Calculations with PBEsol in the unnamed plane-wave code were used to find the share of Ge replaced by Sn giving GeTe (R3m) a lattice parameter c of 10.8566 Å, within 0.0090 Å. The set of settings was fixed in advance at 0, 25, 50, 75 and 100 %, so runs could be made at these values only.

The run at 25 % came first and gave 10.6730 Å. The value was too low. With only one run, the direction was unknown, so a second run followed at 50 %, giving 10.7967 Å. The right way, but not far enough: a run at 75 %, further along, gave 10.8604 Å. That met the target of 10.8566 Å within the tolerance, so the search stopped. Interpolation between the runs put the exact value of 10.8566 Å at about 73.5 %.

The table below records every run in the order in which it was carried out.

```
share replaced (%)    c (Å)
25                  10.6730
50                  10.7967
75                  10.8604
```